This entry looks for a formation energy of -1.0890 eV/atom, to within 0.0300 eV/atom, among 10 crystals that contain vanadium, calculating one candidate at a time with PBE+D3(BJ) in VASP 6.6.1. From earlier runs, the mean nearest-neighbour distance of each candidate is as follows.

| candidate | structure | mean nearest-neighbour distance (Å) |
|---|---|---|
| TaVO5 | P2_1/m | 1.79 |
| TiV3Se4S4 | P-6m2 | 2.42 |
| VWTe2S2 | P3m1 | 2.49 |
| VAsF | P3m1 | 2.25 |
| V3Se2S4 | P-3m1 | 2.36 |
| Hf2VS6 | C2/m | 2.45 |
| LiV3Se6 | P-3m1 | 2.49 |
| VW2MoSe8 | P3m1 | 2.52 |
| LaVBr2N2 | Pmm2 | 2.29 |
| VAlAs2I2 | Cm | 2.56 |

Earlier results for crystals that contain vanadium show that those with a larger mean nearest-neighbour distance mostly have a higher formation energy. This guides the choice among the candidates.

1. A first calculation on V3Se2S4 returns -0.8847 eV/atom.
2. With the value too high, VAsF comes next for its smaller mean nearest-neighbour distance of 2.25 Å, and it gives -1.1001 eV/atom.

That matches the target within tolerance, and the search ends with this crystal.